### Search over strain along [1-100] under uniaxial stress for a target uniaxial stress in SiC (R3m)

For SiC (R3m), runs with Tersoff in LAMMPS search for the strain along [1-100] under uniaxial stress that brings the uniaxial stress to 2.02 GPa, within 0.40 GPa. Sampling is restricted to -1, -0.5, +0.5 and +1 %, with nothing in between.

With -0.5 % as the starting point, the value is -2.25 GPa. It is known that more stretching needs more tensile stress. With the current value too low, that points to +0.5 %, and the run there gives 2.25 GPa. The target of 2.02 GPa is met within the tolerance, and the search is complete after two runs.